A search among films that contain gallium for a chosen band gap

Which of 15 films that contain gallium has a band gap of 2.874 eV, within 0.090 eV? To find out, the band gap is calculated with PBEsol in VASP for one candidate at a time. For each candidate, the mean nearest-neighbour distance is already known from earlier calculations, and we list it below.

| candidate | crystal structure | film | mean nearest-neighbour distance (Å) |
|---|---|---|---|
| Ta3Ga2(100) | P4/mbm | 6.8 Å | 2.59 |
| Ga2AuBi3(11-20) | P6/mmm | 5.4 Å | 2.79 |
| GaIn2As3(100) | I-4m2 | 8.4 Å | 2.54 |
| Ga2In2SbAs3(11-20) | R3m | 10.6 Å | 2.53 |
| GaIn4As5(100) | I-4 | 9.5 Å | 2.61 |
| GaNiIrBi(100) | Pmn2_1 | 5.9 Å | 2.50 |
| Al3Ga2AsP4(11-20) | R3m | 3.9 Å | 2.30 |
| AlGaO3(0001) | R-3 | 4.4 Å | 1.81 |
| ScGa2InN4(010) | – | 12 Å, Sc at the surface | 1.98 |
| Ga2InN3(110) | Cmc2_1 | 9.9 Å | 1.94 |
| AlGa2P2N(11-20) | P3m1 | 3.6 Å | 2.07 |
| GaInS3(10-10) | R32 | 7.3 Å | 2.35 |
| AlGa2As2N(100) | I-4m2 | 5.6 Å | 2.19 |
| Al3GaSb4(11-20) | R3m | 8.7 Å | 2.65 |
| Ga5InN6(10-10) | P31m | 9.7 Å | 1.91 |

For films that contain gallium, earlier results indicate that the band gap is mostly smaller where the mean nearest-neighbour distance is larger. The choice of candidates follows this trend. Our first calculation is for GaIn2As3(100), and the result is 0.820 eV. We are below the target, so a crystal with a smaller mean nearest-neighbour distance comes next. For AlGaO3(0001), with 1.81 Å, the value is 2.827 eV. This crystal therefore meets the target of 2.874 eV within the tolerance, and the search ends after two runs.